Finding a crystal with a wanted formation energy among crystals that contain magnesium

In this example, the question is which of 14 crystals that contain magnesium has a formation energy of -1.6888 eV/atom, within 0.0700 eV/atom. We calculate the formation energy for one candidate at a time, using PBE in the unnamed plane-wave code.

Here is the volume per atom of every candidate, taken from earlier calculations:

```
candidate,structure,volume per atom (Å³)
MgZnSn4O10,Amm2,13.5
MgNi4S8,R-3m,18.2
Li2MgAg,Pmmm,18.1
Mg3Sn,P6_3/mmc,22.8
MgZn2Cd3O6,P3m1,14.5
MgGa2As2,R-3m,22.0
Ca2Mg4As3N,Cm,21.5
RbMg2AsSe,I-4m2,32.9
Mg2ZrTiO6,I4/m,11.6
Mg2BrCl3,P-6m2,27.6
Sr3Mg3N4,P2/m,18.7
MgCd5As4,P-42m,26.4
MgZnCd2S2O2,Amm2,19.6
MgCdO2,R-3m,11.6
```

Since earlier results for crystals that contain magnesium show that a larger volume per atom mostly comes with a higher formation energy, the volume per atom gives us a hint about where to look.

The first candidate is MgNi4S8, and its formation energy comes out as -0.3860 eV/atom.

Because the result is too high, we choose Mg2ZrTiO6, whose volume per atom of 11.6 Å³ is smaller. Its result is -2.7167 eV/atom.

A straight line through the last two results puts the target at a volume per atom of about 14.5 Å³. Among the crystals left, MgZn2Cd3O6 comes nearest (14.5 Å³), and it gives -1.3650 eV/atom.

Next, we draw a straight line through the last two results. It meets the target near a volume per atom of 13.8 Å³, so we take MgZnSn4O10, the closest remaining candidate at 13.5 Å³, and get -1.6816 eV/atom.

Here we have found the crystal we wanted, after four runs.